Among 9 crystals that contain indium, we looked for a formation energy of -0.327 eV/atom, within 0.030 eV/atom. The formation energy was computed with PET-OMAD-S in UPET 0.3.1 for one candidate at a time.

The candidates and their volume per atom, taken from earlier calculations, are given below.

\begin{tabular}{lr}
\hline
candidate & volume per atom (Å³) \\
\hline
Ga2InP3 (Cmc2\_1) & 21.776 \\
GaIn3Sb4 (R3m) & 33.073 \\
AlGaIn4Sb2P4 (Cm) & 26.244 \\
Sc4AlInN6 (Pmmm) & 10.962 \\
In2SbAs (P3m1) & 31.384 \\
Al2In2Sb3P (R3m) & 29.261 \\
Sc2AlGaIn2N6 (Cm) & 13.355 \\
GaInSbP (R3m) & 26.894 \\
AlIn3As2P2 (Pm) & 25.319 \\
\hline
\end{tabular}

The choice of candidates followed a trend from earlier results for crystals that contain indium. In these, the volume per atom and the formation energy mostly rise together.

1. The first candidate is AlGaIn4Sb2P4. Its formation energy is -0.201 eV/atom.
2. The value is too high. The next candidate, Ga2InP3, has a smaller volume per atom of 21.776 Å³ and gives -0.327 eV/atom.

The result lies within the tolerance. This crystal is the one sought for a target of -0.327 eV/atom, found after two runs.